## Which strain along [001] under uniaxial stress gives Ti3NiSi4 (Pm) the right mean nearest-neighbour distance

Here we're looking for the strain along [001] under uniaxial stress that gives Ti3NiSi4 (Pm) a mean nearest-neighbour distance of 2.4345 Å, within 0.0006 Å. The calculations are done with PBE in VASP. The runs are limited to -1.5, -0.75, 0, +0.75 and +1.5 %, with nothing in between.

First try: 0 %, which gives 2.4386 Å. We're over the target. To see which way things go, we try −0.75 %, and that gives 2.4415 Å.

From a straight line through the last two runs, the target should be around +1.06 %. We run at +0.75 %, the nearest available setting, and get 2.4357 Å. Good direction, so we keep going to +1.5 %, which gives 2.4326 Å. We end up between +0.75 % and +1.5 %, two adjacent settings whose results straddle 2.4345 Å. Neither is close enough. If we pick the nearer, that's +0.75 % at 2.4357 Å, and a straight line between the two results crosses the target at around +1.04 %.